The aim is to find the strain along the line at right angles to a shortest lattice vector under uniaxial stress at which W2MoSe3S3 (single layer) has a band gap of 1.754 eV, to within 0.002 eV. Calculations were performed with PBEsol using Quantum ESPRESSO 7.5. The search is restricted to the computed settings, namely -1.2, 0, +1.2 and +2.4 %.

A first calculation at 0 % gives 1.750 eV.

As the result falls short of the target and its dependence is not yet known, a further run is made at +1.2 %. It gives 1.688 eV.

The change went in the wrong direction. The search therefore turns to -1.2 %, which gives 1.754 eV.

The result is close enough to 1.754 eV, so no further runs are needed. The search took three runs.